We ask at which thickness of a film with (100) faces the minimum direct gap of Zn5Se2S3 (C2) reaches 1.20 eV, within 0.03 eV, and answer this with LDA calculations in CP2K. The crystal structures had been relaxed with PBEsol before these calculations. Runs are available at 4.3, 8.6, 13 and 17.3 Å and at no other settings.

Our first calculation was done at 4.3 Å. It yields 2.14 eV. Because the first run was already at a limit of the range and came out too high, the remaining choices all fall on one side. 8.6 Å was next in line and produced 1.41 eV. The direction was right, but the step was too small. A run at 13 Å gives 1.28 eV. The last step went the right way but not far enough, so we continued to 17.3 Å. This gives 1.21 eV. This is close enough to 1.20 eV to satisfy the tolerance, and the search stops at this point.